Target formation energy: candidates from crystals that contain tantalum

Aim: find among 11 crystals that contain tantalum one whose formation energy is −0.70 eV/atom, within 0.04 eV/atom. Candidates are run one by one with r2SCAN in GPAW. The table below gives the mean nearest-neighbour distance of every candidate, taken from earlier calculations.

```
candidate         mean nearest-neighbour distance (Å)
Ta3WC4 (Pmmm)                                  2.2120
Hf2TaNbC4 (C2/m)                               2.2575
HfTaSi2 (P4/mmm)                               2.6136
TaNbP2 (C2)                                    2.5337
TiTa3 (Cmmm)                                   2.8490
TaWSi2Ge2 (C2)                                 2.5464
Ta5NbN6 (P-62m)                                2.0828
Ta2W2Si5Ge3 (Pm)                               2.6640
TaNbWC3 (P3m1)                                 2.2028
Ta6WSi7 (C2/m)                                 2.5053
TaAlSe4 (I4_1md)                               2.5034
```

For crystals that contain tantalum, earlier data show a higher formation energy mostly accompanying a larger mean nearest-neighbour distance. That trend informs which candidate comes next.

A first run on Ta5NbN6 returns a formation energy of −1.35 eV/atom.

The value falls short, so we pick TaAlSe4, with a larger mean nearest-neighbour distance of 2.5034 Å. Result: −0.72 eV/atom.

This crystal is the one sought, and the search ends.